## Search over biaxial strain in the (001) plane for a target density of states near the Fermi level in TiCo3Rh3Mo (P4mm)

For TiCo3Rh3Mo (P4mm), the goal is a density of states near the Fermi level of 0.838 states/eV per atom within 0.008 states/eV per atom, and the biaxial strain in the (001) plane that gives it is sought through PBEsol calculations in the unnamed plane-wave code. The available settings were limited to -0.8, 0, +0.8 and +1.6 %.

The first run, at 0 %, gives 0.792 states/eV per atom. This is too low, and one run does not show which way to go, so a second run is made at +0.8 %. It gives 0.823 states/eV per atom.

The direction was right, the distance not. At +1.6 %, further on, the result is 0.861 states/eV per atom. The search ends without a match. Settings +0.8 % and +1.6 % are neighbours and their results bracket 0.838 states/eV per atom, yet both fall outside the tolerance. Of the two, +0.8 % comes closest at 0.823 states/eV per atom. Linear interpolation puts the target at about +1.12 %.

Below, the runs are collected in the order in which they were performed.

```
strain (%)  DOS within 0.2 eV of the Fermi level (states/eV per atom)
0                                                               0.792
0.8                                                             0.823
1.6                                                             0.861
```